### Finding the pressure that gives AlBN2 (Pmm2) a desired volume per atom

For AlBN2 (Pmm2), the pressure is sought at which its volume per atom comes to 9.95 Å³, within 0.07 Å³, by means of r2SCAN+rVV10 calculations performed with VASP 6.6.1. Calculations are available only at 0, 2, 4, 6 and 8 GPa, so the answer can be given only in terms of these settings.

A first calculation at 0 GPa gives a value of 10.74 Å³. The value obtained so far is too high, and since pressure lowers the volume per atom, the next run was placed at 4 GPa, which gave 9.90 Å³. This lies within the tolerance of the target, and the search therefore ends here. Between the runs already made, the value of exactly 9.95 Å³ would be reached at roughly 3.76 GPa, according to an interpolation.